At which strain along [001] under uniaxial stress does the density of Sr2ZrTiO6 (Fm-3m) come to 5.255 g/cm³, to within 0.006 g/cm³? We answer this question with r2SCAN calculations in VASP. Only the settings -3, -2, -1 and 0 % may be used for runs. Intermediate values are not accessible.

Starting at 0 %, we obtain 5.209 g/cm³.

As the value found so far is too low and stretching a crystal usually lowers its density, the search continues with -2 %. The result at this setting is 5.269 g/cm³.

The runs at -2 % and 0 % bracket the target. A calculation at -1 %, between these two, gives 5.239 g/cm³.

Between the neighbouring settings -2 % and -1 % the result passes through the target value 5.255 g/cm³, but neither setting brings it within the tolerance. The best available choice is -2 %, which gives 5.269 g/cm³. A linear estimate between the two results places the target near -1.5 %.

The runs described above are collected in the following table, in the order in which they were carried out.

| strain (%) | density (g/cm³) |
|---|---|
| 0 | 5.209 |
| -2 | 5.269 |
| -1 | 5.239 |